For TaInSe4 (P-6m2), we seek the pressure giving a lattice parameter c of 12.36 Å, with a tolerance of 0.02 Å, from PBE+D3(BJ) calculations carried out in GPAW. Calculations are available only at 0, 0.5, 1 and 2 GPa.

The calculation at 0 GPa, the starting point, gives 12.62 Å.

The value so far is too high. Since pressure usually shortens the lattice parameters, the next run used 0.5 GPa, which gave 12.48 Å.

Drawing a straight line through the last two results gives about 0.93 GPa for the target. At 1 GPa, the nearest setting available, the result is 12.37 Å.

This value falls within the tolerance, and no further runs are needed.